Which of the 10 point defects in crystals that contain nitrogen has a change in volume per atom of 2.5 %, to within 0.2 %? The change in volume per atom is calculated for one candidate at a time with PET-OMAD-S in UPET.

Values of distance to the site's neighbours from earlier calculations are available for all candidates:

| candidate | crystal structure | defect | mean distance to neighbours (Å) |
|---|---|---|---|
| Ga2InN3 | I-4m2 | Sn-doped, +2% biaxial strain in the (001) plane, cell of 30 atoms | 2.09 |
| TaNbN2 | P-6 | 16.7% C | 2.15 |
| TaNbVN3 | P3m1 | S-doped, cell of 24 atoms | 2.28 |
| Al2Ga3N5 | Cm | 10% O | 2.00 |
| Sc3InN2 | P6_3/mmc | 6.25% P | 2.40 |
| Sc2AlN3 | Immm | Ca-doped, cell of 30 atoms | 2.31 |
| ScN | R-3m | 6.25% O, +2% biaxial strain in the (111) plane | 2.31 |
| Sc3InN | P4/mmm | 25% O, −0.5% biaxial strain in the (001) plane | 2.23 |
| YScIn2N4 | Cm | 25% Pb | 2.44 |
| WN | WC type | Se-doped, cell of 36 atoms | 2.42 |

Among point defects in crystals that contain nitrogen, a larger distance to the site's neighbours has mostly gone with a larger change in volume per atom in earlier results. The search uses this to decide which candidate to try. The search starts with Ca-doped Sc2AlN3. Its change in volume per atom comes out at 2.0 %. As the value falls short of the target, a crystal with a larger distance to the site's neighbours is chosen next. This is Sc3InN2 with 6.25% P, at 2.40 Å, and the result is 2.4 %. With this result inside the tolerance, the crystal sought has been found.